# Searching films with (100) faces for a target ionisation energy

The question is which of 11 films with (100) faces reaches an ionisation energy of 5.5 eV, with a tolerance of 0.2 eV. PBE+D4 calculations in CP2K 2026.2 test one candidate at a time. Before these calculations, all structures had been relaxed with PBEsol. The table lists the band gap for each candidate, taken from earlier calculations.

| candidate | crystal structure | film | band gap (eV) |
|---|---|---|---|
| SiO2(100) | Pna2_1 | 10.2 Å | 2.7 |
| CsSrBr3(100) | Pnma | 16.8 Å | 4.2 |
| Sr4Sb2O(100) | I4/mmm | 9.9 Å | 0.4 |
| Ca4P2O(100) | I4/mmm | 8.9 Å | 0.9 |
| Al5As3P2(100) | Imm2 | 7.9 Å | 1.3 |
| In5Sb2As3(100) | I-4m2 | 4.4 Å | 1.0 |
| CsAg3S2(100) | C2/m | 7.3 Å | 1.0 |
| CsCNO(100) | Pnma | 11.7 Å | 4.4 |
| AlGa4As5(100) | I-4 | 18.0 Å | 0.9 |
| Ga2O3(100) | C2/m | 6.0 Å | 2.3 |
| Ga3In3As5P(100) | – | 12 Å, P at the surface | 1.0 |

Earlier results for films with (100) faces link band gap and ionisation energy: where the band gap is larger, the ionisation energy is mostly higher. This rule guides the search.

First up is In5Sb2As3(100), with a result of 4.7 eV. That lies below the target. Choosing a larger band gap leads to Ga2O3(100), at 2.3 eV, which gives 7.0 eV. A straight line through the last two results puts the target at a band gap of about 1.5 eV. Of those left, Al5As3P2(100) comes nearest (1.3 eV), and it gives 5.6 eV. This crystal meets the target within the tolerance, which ends the search.